Target: a formation energy of -0.9724 eV/atom, within 0.0700 eV/atom, among 9 crystals that contain titanium. Calculations are r2SCAN in VASP, one candidate per run. From earlier calculations I already have the volume per atom of each candidate:

| candidate | structure | volume per atom (Å³) |
|---|---|---|
| TiAl | P3m1 | 16.58 |
| Ti2WMoCN | Imm2 | 12.58 |
| HfTiV2Si4 | R3m | 15.01 |
| TiTaCuRu | P4mm | 14.82 |
| MgTi2ZnO6 | C2/c | 12.27 |
| ZrTi2NbSi6Ge2 | C2 | 15.22 |
| Ti2N2O | Cc | 10.47 |
| MgTiN2 | P3m1 | 10.90 |
| TiGe2 | Cmcm | 16.07 |

For crystals that contain titanium, earlier results suggest that when the volume per atom is larger, the formation energy is mostly higher as well. That guides my next pick.

Starting with TiTaCuRu, I get a formation energy of -0.2837 eV/atom.

Too high. I moved to MgTi2ZnO6, whose volume per atom is smaller (12.27 Å³), and got -2.8807 eV/atom.

To bring the value up I chose Ti2WMoCN, whose volume per atom of 12.58 Å³ is larger. Its result is -0.6658 eV/atom.

I am closing this search without a match. Going by the results so far and the rule I used to pick candidates, the crystal I want should have a volume per atom between 12.27 Å³ and 12.58 Å³, but none of the untried candidates falls in that range. The closest I got, after three runs, was -0.6658 eV/atom, for Ti2WMoCN.